The search for a specified minimum direct gap among crystals that contain selenium

Using PBE0@PBE in GPAW, we calculate the minimum direct gap of one candidate after another from 16 crystals that contain selenium until one comes within 0.08 eV of 1.74 eV. Before these calculations, the structures were relaxed with r2SCAN+D3(BJ).

For each candidate we already know the mean atomic mass, as listed below.

| candidate | structure | mean atomic mass (u) |
|---|---|---|
| Bi2Se3 | R-3m | 131.0 |
| Ga4SeS3 | Cm | 56.8 |
| Y2Bi2Te3Se3 | Cm | 121.5 |
| Ga2InTeSe2 | Cm | 90.0 |
| HfPtSe2S2 | P3m1 | 99.3 |
| In2SeS | P-6m2 | 85.2 |
| GaIn5Te3Se3 | Cm | 105.3 |
| Al2SeS | P-6m2 | 41.2 |
| Hf4SeS7 | P3m1 | 84.8 |
| In3Se2S | Cm | 89.1 |
| In8Te3Se3S2 | Pm | 100.1 |
| ZrHf3Se8 | C2/m | 104.9 |
| HfSnSe2S2 | P3m1 | 86.5 |
| In2TeSe | R3m | 109.1 |
| BiSb3Te3Se3 | Cm | 119.4 |
| WMo3Se2S6 | Cm | 68.5 |

Within crystals that contain selenium, earlier calculations suggest that a higher mean atomic mass usually comes with a smaller minimum direct gap. That tendency guides which candidate is tried next.

1. The first candidate is In2TeSe, whose minimum direct gap comes out as 1.04 eV.
2. The result is below the target. We therefore move to a lower mean atomic mass and take Ga2InTeSe2 (90.0 u), which gives 1.73 eV.

Since this agrees with 1.74 eV, the crystal sought has been found, after two runs.